# Finding the biaxial strain in the (001) plane that gives Si2GeSn (P-4m2) the wanted Debye temperature

The question here is what biaxial strain in the (001) plane brings the Debye temperature of Si2GeSn (P-4m2) to 370 K, to within 1 K. Calculations with PBEsol in Quantum ESPRESSO 7.5 answer it. For this check, the available settings are -2, -1, 0, +1 and +2 %, so the answer has to come from one of those.

Run 1 at +2 % comes out at 362 K. First run: an extreme setting, and the value is too low. There is nothing further out in that direction, so the search moves the other way. +1 % gives 370 K. That meets the target of 370 K within the tolerance. The search is finished.